The aim is to set the biaxial strain in the (001) plane so that Al8Cu3Rh (C2) reaches a density of 4.78 g/cm³, to within 0.01 g/cm³. Calculations with MACE-MPA-0 in MACE 0.3.16 are used for this. Bear in mind that the runs are limited to -2.4, -1.2, 0, +1.2 and +2.4 %.

We start at +2.4 %. The result is 4.58 g/cm³. The result so far is too low. Physics gives a guide here: stretching a crystal usually lowers its density. Following it, we choose 0 % and obtain 4.68 g/cm³. From the last two runs, a linear estimate gives roughly -2.4 %. The closest setting we can use is -2.4 %. There the value is 4.78 g/cm³. The target is met, so the search finishes.